For 12 crystals that contain hafnium, the mean nearest-neighbour distance is computed one by one with TPSS using VASP, until a value of 2.039 Å within 0.020 Å is found. The candidates are listed below together with their known mean atomic mass.

| candidate | structure | mean atomic mass (u) |
|---|---|---|
| KLaHf2O6 | Amm2 | 63.1 |
| ZrHfCo4 | F-43m | 84.2 |
| HfN | wurtzite | 96.2 |
| HfTiO4 | I4_1md | 48.4 |
| HfTi2CN2 | P3m1 | 52.4 |
| HfO2 | fluorite | 70.2 |
| Sr3Hf2SnO9 | P4/mmm | 58.8 |
| HfTaB2 | P4/mmm | 95.3 |
| HfTaGe2 | P4/mmm | 126.2 |
| Y4Hf2TiSnO14 | C2/m | 50.1 |
| Sr2HfGeO6 | Fm-3m | 52.2 |
| ZrHfMo2N4 | P4/mmm | 64.7 |

In earlier results for crystals that contain hafnium, the mean atomic mass and the mean nearest-neighbour distance mostly rise together: a higher mean atomic mass is accompanied by a larger mean nearest-neighbour distance. The choice of candidates follows this trend.

The search is begun with ZrHfMo2N4, for which 2.212 Å is obtained. As the value lies above the target, HfTiO4 is selected, having a lower mean atomic mass of 48.4 u. It gives 1.983 Å. By a straight line through the last two points, the target lies near a mean atomic mass of 52.4 u. HfTi2CN2, with 52.4 u, comes closest and gives 2.170 Å. Too high a value calls for a lower mean atomic mass, and Y4Hf2TiSnO14, with 50.1 u, is calculated next, yielding 2.087 Å. On the basis of the results obtained and the rule by which the search was guided, the wanted crystal is expected to have a mean atomic mass between 48.4 u and 50.1 u. No untried candidate falls within this range, and the search is therefore closed without a match. The closest result, 2.087 Å, was obtained for Y4Hf2TiSnO14.